## Locating a target bulk modulus within crystals that contain niobium

Using UPET and PET-MAD-S 1.6, the bulk modulus is calculated for candidates from a set of 15 crystals that contain niobium, one at a time, until a value within 5.0 GPa of 136.3 GPa is found. Earlier calculations give the following values of formation energy for the candidates.

| candidate | structure | formation energy (eV/atom) |
|---|---|---|
| ZrNb4C2N3 | R3m | −1.11 |
| Ti3Nb2Al11 | P4mm | −0.42 |
| NbV2CN2 | Pm | −0.84 |
| Nb3V2CN4 | Amm2 | −1.14 |
| TiNbSi4 | P2_1/m | −0.51 |
| TaNb3As2P2 | Cm | −0.92 |
| NbW2SiGe5 | Cm | −0.05 |
| TaNbGe4 | P2 | −0.26 |
| HfTa2Nb4N7 | Cm | −1.28 |
| Zr2Nb2C3N | R-3m | −1.00 |
| TiNbN2 | Pmm2 | −1.59 |
| Ta5NbC6 | Pmmm | −0.73 |
| Ta4Nb3C7 | R-3m | −0.72 |
| Nb6AlSiC4 | P-6m2 | −0.65 |
| TaNbVN3 | P-6m2 | −1.33 |

Among crystals that contain niobium, a higher formation energy has mostly gone with a lower bulk modulus in earlier results. The next candidate is chosen on this basis.

For ZrNb4C2N3, the first crystal calculated, the bulk modulus comes out as 263.1 GPa. To lower the result, TaNbGe4 is chosen, whose formation energy is higher (−0.26 eV/atom). Its value is 139.0 GPa. The result agrees with the target of 136.3 GPa within the tolerance. This crystal is therefore the one sought, found after two runs.